# How the biaxial strain in the (110) plane must be set to reach the wanted mean nearest-neighbour distance in Y3InC (Pm-3m)

Find the biaxial strain in the (110) plane that brings the mean nearest-neighbour distance of Y3InC (Pm-3m) to 2.6811 Å within 0.0030 Å. Calculations use PET-OMat-S in UPET. We may carry out runs at -2.4, -1.2, 0, +1.2 and +2.4 % and at no intermediate or additional settings.

At -1.2 % the result is 2.6405 Å. At present the value is too low. It is known that stretching a crystal usually moves its atoms apart, so the search moves to +1.2 %. This gives 2.6719 Å. A linear estimate from the last two runs puts the target near +1.9 %. We take the closest setting, +2.4 %, and obtain 2.6805 Å. That lies within the tolerance, and the search is complete after three runs.